## Finding a crystal with a set c-axis product of resistivity and mean free path among crystals that contain aluminium

For 10 crystals that contain aluminium, PBE calculations in VASP 6.6.1 determine the c-axis product of resistivity and mean free path one crystal at a time until one matches 9.54 ×10⁻¹⁶ Ω m² within 0.50 ×10⁻¹⁶ Ω m². From earlier calculations, the Fermi velocity of every candidate is known:

```
candidate	mean Fermi velocity (×10⁵ m/s)
Al3Co (P4/mmm)	5.76
TaAlCoRh (P4mm)	4.08
AlCoCuPt (P4mm)	2.74
NbAl (I4_1/amd)	4.29
AlCu (P4/nmm)	8.93
AlNiPt (P3m1)	4.47
AlCo3 (P-6m2)	2.94
Hf2AlCu (P3m1)	3.27
Ti2AlCo (P4/mmm)	1.91
TiAl2W (P4/mmm)	3.32
```

Among crystals that contain aluminium, a higher Fermi velocity mostly goes with a smaller c-axis product of resistivity and mean free path, according to earlier results. The search uses this to pick candidates. The search begins with Ti2AlCo, which gives 12.15 ×10⁻¹⁶ Ω m². Too high, so we choose AlCoCuPt, whose Fermi velocity is higher at 2.74 ×10⁵ m/s. Its result is 20.03 ×10⁻¹⁶ Ω m². With AlCoCuPt, the value moves away from the target, which shows that the Fermi velocity is not the only factor at work. Since the value is too high, we move to a higher Fermi velocity and calculate Al3Co (5.76 ×10⁵ m/s), which yields 9.25 ×10⁻¹⁶ Ω m². This crystal reaches the target of 9.54 ×10⁻¹⁶ Ω m² within the tolerance, and the search stops.